# Tuning of Ga4InAs2P3 (R3m) toward a target mean nearest-neighbour distance by means of the biaxial strain in the (10-10) plane

The aim is to identify the biaxial strain in the (10-10) plane for which the mean nearest-neighbour distance of Ga4InAs2P3 (R3m) equals 2.3748 Å to within 0.0020 Å. This is addressed by calculations with VASP at the PBEsol level. Runs are possible at -2, -1, 0, +1 and +2 % only, and no other settings were considered.

At +1 %, a value of 2.3994 Å is obtained. It is known that stretching a crystal usually moves its atoms apart. With the value so far too high, 0 % was therefore calculated next, giving 2.3885 Å.

Assuming a linear dependence between the last two points, the target would be reached at about −1.3 %. At −1 %, the nearest setting available, 2.3749 Å is obtained. This result meets the target within the tolerance. The search was accordingly concluded, three runs having been made in all.